This section describes how I searched for the share of Zr replaced by Nb at which the density of ZrN (rock salt) equals 8.1 g/cm³ within 0.1 g/cm³, with calculations at the r2SCAN level in the unnamed plane-wave code. Only 0, 25, 50, 75 and 100 % can be used as settings.

The first run, at 0 %, gives 7.2 g/cm³.
The value from the first run, taken at an end of the range, was too low. The settings left to try all lie on the same side of it. Of these, 25 % is next, with a result of 7.5 g/cm³.
A linear estimate from the last two points gives about 75 %, so I chose the nearest available setting, 75 %. This yields 8.0 g/cm³.
This falls within the tolerance, which ends the search after three runs.